### Crystals of space group P2/m: which one has the wanted minimum direct gap

Among 9 crystals of space group P2/m, one with a minimum direct gap of 1.3 eV is sought, within 0.2 eV. The candidates are calculated one by one with GLLB-SC in GPAW. The crystal structures were relaxed with PBE before these calculations. The table below gives the known mean atomic mass of every candidate.

```
candidate,mean atomic mass (u)
Hf3SiO8,57.63
SrCaLi8B4O12,16.09
Y4N3F3,45.46
TaNbO5,50.55
RuOsAs4,98.50
ZnCdPb6Se8,128.30
Ti3SiO8,24.97
SiGe3O8,31.16
ZnGaS2Cl,46.93
```

Earlier results for crystals of space group P2/m show a trend. Those with a higher mean atomic mass mostly have a smaller minimum direct gap. This trend guides the choice of candidates.

The first crystal tried is TaNbO5, with a minimum direct gap of 5.0 eV. This lies above the target. Next is RuOsAs4, whose mean atomic mass is higher, at 98.50 u. Its result is 1.2 eV. The result is within the tolerance of the target. This crystal is the answer, found after two runs.